The aim is a width of the top valence band of 1.94 eV for CdSe (wurtzite), within 0.02 eV, by changing the pressure. Each setting was calculated with LDA, using the unnamed plane-wave code. One thing to be aware of is that the setting cannot be varied freely. Runs are possible at -2, -1, 0, 0.9, 2.1, 4.5, 9, 15, 22.5 and 30 GPa and at no other values.

I started at 22.5 GPa, which gives 2.94 eV. That lies above the target, and from one run there is no way to know the right direction. So I checked 0.9 GPa, and it gives 1.93 eV. Since this is within the tolerance, the search is finished, with two runs in total.